Here the target is a mean nearest-neighbour distance of 2.73 Å, within 0.02 Å. There are 10 crystals of space group I4/mmm to choose from. We work through them one at a time with PET-OMat-S in UPET 0.3.1. For each candidate we already have the mean atomic mass:

| candidate | mean atomic mass (u) |
|---|---|
| Zr2HfO6 | 50.8 |
| LuNi2Ge2 | 87.5 |
| CuGe2 | 69.6 |
| PrNi2Si2 | 62.9 |
| RbCo2As2 | 70.6 |
| Nb2VCN2 | 46.1 |
| GdFe2Ge2 | 82.8 |
| ScCu3 | 58.9 |
| Ba2SnO4 | 65.3 |
| Si2Pb | 87.8 |

In crystals of space group I4/mmm, mean atomic mass and mean nearest-neighbour distance mostly move together. Those with a higher mean atomic mass tend to have a larger mean nearest-neighbour distance. We choose with this in mind.

Zr2HfO6 comes first. Its mean nearest-neighbour distance is 2.21 Å.

The value falls short. We choose LuNi2Ge2 next, since its mean atomic mass, 87.5 u, is higher. It gives 2.49 Å.

A higher mean atomic mass should bring the value up. So we try Si2Pb, at 87.8 u. The result is 2.72 Å.

The search ends here. This crystal is the one.